# Which of the crystals of space group I4/mmm comes closest to the wanted mean nearest-neighbour distance

The question here is which of 14 crystals of space group I4/mmm has a mean nearest-neighbour distance of 2.468 Å, within 0.040 Å, where the mean nearest-neighbour distance is calculated with LDA in GPAW one candidate at a time.

We already have the mean atomic mass for all candidates, and it is listed here.

```
candidate	mean atomic mass (u)
LaNi2Si2	62.5
Sn3PbTe2Se2	122.1
TiO2	26.6
Hf2N2O	80.2
Ba2SnO4	65.3
Ti2Ag	67.9
Au	197.0
YCo2B2	45.7
Al3Cu	36.1
Al2Ir	82.1
HfH2	60.2
Zr2N2O	45.3
SrFe2As2	69.8
Ti2N2O	27.9
```

The choice is guided by a pattern seen in earlier results for crystals of space group I4/mmm: a higher mean atomic mass mostly comes with a larger mean nearest-neighbour distance.

1. A first calculation for YCo2B2 gives a mean nearest-neighbour distance of 2.142 Å.
2. Below target. A candidate with a higher mean atomic mass is taken: Al2Ir, mean atomic mass = 82.1 u, giving 2.600 Å.
3. Drawing a straight line through the two latest results suggests a mean atomic mass of roughly 71.6 u. The closest remaining crystal is SrFe2As2, at 69.8 u, which yields 2.455 Å.

That matches the target of 2.468 Å closely enough, and this crystal is the one the search was after.